### Finding a crystal with a chosen in-plane Young's modulus among single layers

Among 12 single layers, we look for one whose in-plane Young's modulus comes to 26.3 N/m, allowing 3.0 N/m either way. We calculate the in-plane Young's modulus with PBE in GPAW, one crystal at a time. The following table gives one value per candidate: its mean nearest-neighbour distance, as found in earlier calculations.

\begin{tabular}{lr}
\hline
candidate & mean nearest-neighbour distance (Å) \\
\hline
GeSnTeSe & 2.72 \\
Mo2TeSe3 & 2.57 \\
AlSe & 2.47 \\
B2PN & 1.56 \\
FeBr2 & 2.63 \\
ZnO & 2.02 \\
ZnCdBr4 & 2.69 \\
GeSn2Se6 & 2.63 \\
SnBrN & 2.35 \\
PtSnSe4 & 2.57 \\
Ga2TeS & 2.46 \\
GaGeTe & 2.55 \\
\hline
\end{tabular}

Let us use what is already known about single layers. For these crystals, earlier results show that a larger mean nearest-neighbour distance mostly comes with a lower in-plane Young's modulus, and this helps us decide which candidate to try.

Our first choice is GaGeTe, and the calculation gives 90.3 N/m. The result is above the target. Moving to a larger mean nearest-neighbour distance leads to GeSnTeSe, whose mean nearest-neighbour distance is 2.72 Å. The calculation gives 26.3 N/m. The result for GeSnTeSe, 26.3 N/m, meets the target of 26.3 N/m. The search is finished after two runs.